The aim is to find, among 11 crystals that contain gallium, one with a band gap of 1.525 eV, within 0.090 eV. Candidates are calculated one by one with PW91 in SIESTA. Before these calculations, all structures were relaxed with PBE.

The following table gives the known mean atomic mass of every candidate.

| candidate | mean atomic mass (u) |
|---|---|
| GaInTeSe (Amm2) | 97.8 |
| GaInBi2 (P4_2/nmc) | 150.6 |
| AlGa2SbP2 (P3m1) | 58.4 |
| AlGa2InO6 (R3) | 37.7 |
| Ga3Pd5 (Pbam) | 92.7 |
| Al5Ga2BN8 (P3m1) | 24.8 |
| GaTlTeSe (P4/mbm) | 120.2 |
| AlGaIn2P4 (Pm) | 56.3 |
| MnGaNiSn (F-43m) | 75.5 |
| La2AlGa3Ni2 (Cmmm) | 78.9 |
| Ga2O3 (C2/m) | 37.5 |

Among crystals that contain gallium, a higher mean atomic mass mostly goes with a smaller band gap, according to earlier results. The search uses this. First calculated: Ga3Pd5, at 0.000 eV. The value is below the target, so AlGa2InO6 comes next. Its mean atomic mass, 37.7 u, is lower, and its result is 2.287 eV. Joining the last two results by a straight line, the target corresponds to a mean atomic mass near 56.0 u. Next is AlGaIn2P4, at 56.3 u, giving 0.933 eV. Outcome: none. Interval for the mean atomic mass, from the results and the search rule: 37.7 u to 56.3 u. Untried candidates in that interval: none. Closest result: AlGaIn2P4, 0.933 eV.